For NbO2 (I4_1/amd), the biaxial strain in the (001) plane is sought that gives a density of 5.968 g/cm³ to within 0.010 g/cm³. Each setting is evaluated with r2SCAN in the unnamed plane-wave code. Calculations are available only at -1.5, -1, -0.5 and 0 %, so the question can be answered only for these settings.

The first run, at 0 %, gives 5.851 g/cm³. It is known that stretching a crystal usually lowers its density. With the current value too low, the search therefore continues at −0.5 %, where the result is 5.899 g/cm³. A linear estimate based on the last two results gives about −1.22 %. At −1 %, the nearest available setting, the value is 5.949 g/cm³. Although the last step went the right way, it fell short, so the next run is made further on at −1.5 %. It yields 5.999 g/cm³. The target 5.968 g/cm³ falls between the results for −1.5 % and −1 %, which are adjacent settings. Both miss the tolerance. Closest: −1 %, at 5.949 g/cm³. A straight line between the two results crosses the target near −1.19 %.